Pressure and the band gap of NaBrF (I4/mmm)

This section asks one question. What pressure gives NaBrF (I4/mmm) a band gap of 0.54 eV, within 0.01 eV? Runs with LDA in Quantum ESPRESSO settle it. Only the settings 0, 1.5, 3 and 4.5 GPa are available for runs.

A first run at 4.5 GPa gives 0.34 eV. The search started from an extreme setting. That run gave a value that was too low. All remaining settings therefore lie on one side. The next choice was 3 GPa, which gave 0.39 eV. The direction was right, the step too short. A run at 1.5 GPa goes further and gives 0.46 eV. The last two runs suggest, on a straight line, about -0.2 GPa. So the next run is at 0 GPa, the nearest setting. It gives 0.54 eV. This meets the target of 0.54 eV within the tolerance. The search ends after four runs.